The task: among 10 crystals of space group Pmmm, find one whose maximum atomic spin moment is 1.85 μB, within 0.05 μB. We run LDA in GPAW for one crystal at a time. Before these calculations, the structures had been relaxed with PBEsol. We already know the density of states near the Fermi level of each candidate from earlier calculations:

```
candidate,DOS within 0.2 eV of the Fermi level (states/eV per atom)
FePd3,0.83
FeCo3,1.28
FePd2Pt,1.01
CoCuPdPt,1.46
FeNiPdPt,0.96
Fe2CoNi,1.38
Co2PdPt,1.20
FeCoPdPt,0.80
Co3Cu2Ru,1.15
Fe2NiPt,0.71
```

We can lean on earlier results for crystals of space group Pmmm. In those, crystals with a higher density of states near the Fermi level mostly had a smaller maximum atomic spin moment. The choice follows this trend. The first candidate is FePd3. Its maximum atomic spin moment comes out as 2.99 μB. This is too high, so we go to a crystal with a higher density of states near the Fermi level. That is Fe2CoNi, with 1.38 states/eV per atom. Its result is 2.26 μB. We are above the target. So we look for a higher density of states near the Fermi level. CoCuPdPt, at 1.46 states/eV per atom, gives 1.82 μB. That is close enough to 1.85 μB. This crystal is the one we wanted.